## Finding the pressure that gives SnAs (rock salt) a target Fermi velocity

For SnAs (rock salt), I want the pressure that puts the Fermi velocity at 15.278 ×10⁵ m/s, within 0.030 ×10⁵ m/s. The runs use r2SCAN in the unnamed plane-wave code. The available settings are 0, 1.5, 3 and 4.5 GPa, and I have no runs between them.

The run at 0 GPa comes first and gives 15.065 ×10⁵ m/s.

The first run uses the setting at one end of the range and gives a value that is too low. Only settings on one side remain, so 1.5 GPa comes next. It gives 15.263 ×10⁵ m/s.

With this, the search is done. The result is within the tolerance, and it took two runs.